This page tracks a search for the pressure that brings the lattice parameter b of Y2TaNbO8 (P2) to 5.3565 Å within 0.0100 Å, with each run done in Quantum ESPRESSO at the PBE level. The calculations can only be carried out at 0, 4, 8 and 12 GPa, so the answer has to come from among these settings.

Starting from 0 GPa, the result is 5.5045 Å. Our current value is too high. Physics points the way here: pressure usually shortens the lattice parameters. Following that, we moved to 4 GPa and obtained 5.4238 Å. A linear estimate based on the last two runs suggests about 7.3 GPa, so the next run is at 8 GPa, which comes out at 5.3607 Å. This lies within the tolerance of the target, so the search ends here, after three runs.